# Finding the biaxial strain in the (001) plane that gives Ti4Co4NiRu (P4/mmm) its target volume per atom

For Ti4Co4NiRu (P4/mmm), we are looking for the biaxial strain in the (001) plane that gives a volume per atom of 12.1 Å³ within 0.1 Å³. Each run is a PBEsol calculation in VASP 6.6.1. Runs are only possible at -1.5, -0.75, 0, +0.75 and +1.5 %.

At 0 %, the starting point, the result is 12.4 Å³. So far the result is too high. Since stretching a crystal usually gives it more volume, we moved to -1.5 % next, and that gave 12.1 Å³. This is close enough to the target of 12.1 Å³, and we stop after two runs.